Goal: among 12 crystals with the cubic perovskite structure, find one with a lattice parameter a of 4.6854 Å (tolerance 0.0500 Å). Each candidate is calculated separately in VASP at the PBE level. Known mean atomic masses of the candidates:

```
candidate  mean atomic mass (u)
HfHCl3                     57.2
CsPbBr3                   116.0
HfBiBr3                   125.4
DyMgSb3                   110.4
CsCdF3                     60.5
SmGaTe3                   120.6
CdGeS3                     56.2
CsPbCl3                    89.3
KSbF3                      43.6
RhBSe3                     70.1
CsPbF3                     79.4
NaRuS3                     44.0
```

Earlier results for crystals with the cubic perovskite structure show that those with a higher mean atomic mass mostly have a larger lattice parameter a. This guides the choice.

Run 1 is CsPbBr3. Result: 6.0116 Å. The result is above target. Next comes KSbF3, whose mean atomic mass is lower at 43.6 u, and it gives 4.6705 Å. Match found. The search ends with this crystal.